The task: among 11 crystals that contain magnesium, find one with a maximum zone-centre phonon frequency without LO shift of 617.11 cm⁻¹, give or take 10.00 cm⁻¹. Each candidate is calculated separately with PET-OMAD-S, using UPET. Here is the bulk modulus of each candidate, taken from earlier calculations.

```
candidate    structure  bulk modulus (GPa)
MgSiS3             R-3                  85
Mg6TeSe5            R3                  42
MgZn3HgS5          R3m                  66
MgSe         rock salt                  63
Mg4SnTe4Se         R3m                  50
Mg3Cd3Se2S4       P3m1                  54
Mg4TiN4          P-43m                 129
MgZn5Te6          Pmm2                  46
CaMgSi2O6          R-3                 139
MgCd4Se4S         Imm2                  51
MgGeSe3            R-3                  61
```

This trend holds for crystals that contain magnesium in earlier results: a higher bulk modulus mostly comes with a higher maximum zone-centre phonon frequency without LO shift. It helps us decide which candidate to try.

1. First up is CaMgSi2O6, with a result of 783.01 cm⁻¹.
2. Since the result exceeds the target, the next candidate has a lower bulk modulus. This is Mg4TiN4 (129 GPa), which gives 622.39 cm⁻¹.

This crystal fits the target, and the search is done.